# Finding the isotropic strain at which SnO (P4/nmm) attains a chosen shortest interatomic distance

The aim here is to find at which isotropic strain the shortest interatomic distance of SnO (P4/nmm) comes to 2.269 Å, within 0.002 Å. I answer this with PBE+D3(BJ) calculations in the unnamed plane-wave code. Calculations can be carried out only at the following settings: 0, +0.6, +1.2, +1.8, +2.4 and +3 %.

The initial calculation at 0 % resulted in 2.241 Å. The value obtained so far was too low. Since stretching the lattice lengthens the bonds, I chose +0.6 % as the next setting, which gave 2.248 Å.

The last two runs, joined by a straight line, point to about +2.40 %. At +2.4 %, the closest available setting, I obtained 2.269 Å. I consider the search complete at +2.4 %, where I obtain 2.269 Å. In all, it required three runs.